# Selecting from crystals that contain tin a crystal with a wanted longitudinal speed of sound

Find, among 9 crystals that contain tin, one with a longitudinal speed of sound of 5.79 km/s within 0.10 km/s. Each candidate is calculated in turn with PW91 in VASP 6.6.1. From earlier calculations, the candidates have the following values of volume per atom.

| candidate | volume per atom (Å³) |
|---|---|
| TiNiSn (half-Heusler) | 17.580 |
| GeSnO4 (Cmmm) | 11.203 |
| SnPbTe2 (P4/mmm) | 34.170 |
| SiSn2Pb (P-4m2) | 33.811 |
| Si6GeSn (R3m) | 22.558 |
| SiSn5 (P-3m1) | 33.887 |
| Si7Ge8Sn (P-4m2) | 22.996 |
| SrSn2PbO6 (Fm-3m) | 13.923 |
| SrCaSn2O6 (Fm-3m) | 13.666 |

Use the trend found earlier for crystals that contain tin: a larger volume per atom mostly means a lower longitudinal speed of sound.

We start with SiSn5: 3.68 km/s. To bring the value up, we choose a smaller volume per atom. Si6GeSn has 22.558 Å³ and gives 6.60 km/s. The last two results, on a straight line, meet the target at a volume per atom of about 25.701 Å³. Nearest among those left: Si7Ge8Sn, 22.996 Å³, giving 5.84 km/s. This is the one looked for. It agrees with 5.79 km/s within the tolerance.